At what strain along [0001] under uniaxial stress does the density of InGaZnO4 (R3m) reach 6.367 g/cm³, within 0.005 g/cm³? We answer this with PET-OMAD-S calculations in UPET 0.3.1. Runs are limited to -4.5, -3, -1.5 and 0 %, and no intermediate settings are available.

The first run, at −1.5 %, gives 6.400 g/cm³.

Physically, stretching a crystal usually lowers its density. As the value so far is too high, the next run was made with 0 %, which yields 6.367 g/cm³.

This agrees with the target of 6.367 g/cm³ within the tolerance, and the search ends after two runs.